Suppose we need the density of CrNiAs (P-62m) to be 8.13 g/cm³, within 0.02 g/cm³. We find the biaxial strain in the (0001) plane that achieves this by calculating with PBEsol in VASP at one setting after another. Runs were not possible at arbitrary settings. We could use -3.6, -2.4, -1.2 and 0 % and no others.

We begin at 0 % and obtain 8.02 g/cm³.

The result so far is too low. Since stretching a crystal usually lowers its density, the next setting should lie on the side that corrects this, so we ran −1.2 %, which gave 8.12 g/cm³.

That is close enough to the target of 8.13 g/cm³, and no further runs were needed. In total the search took two runs.